This search looked for the biaxial strain in the (0001) plane at which K4ZnP2 (R-3m) had a band gap of 0.89 eV, within 0.01 eV. All runs used PBE in Quantum ESPRESSO. The calculations started from crystal structures that had been relaxed with PBEsol. Calculations were possible only at 0, +1.5, +3 and +4.5 %, so the search was restricted to these settings.

Starting at 0 %, the calculation returned 1.06 eV. The opening run sat at one end of the range of settings, and its result was too high. That left settings on one side only, and the run at +3 % that followed gave 0.94 eV. Drawing a straight line through the last two results gave about +4.2 % for the target. The run at +4.5 %, the nearest possible setting, gave 0.87 eV. No setting met the requirement. The neighbouring settings +3 % and +4.5 % gave results on either side of 0.89 eV, and both were outside the tolerance. +4.5 % came closest, at 0.87 eV, and linear interpolation placed the target at roughly +4.1 %.

All runs made so far are collected in the following table in the order they were carried out.

| strain (%) | band gap (eV) |
|---|---|
| 0 | 1.06 |
| 3 | 0.94 |
| 4.5 | 0.87 |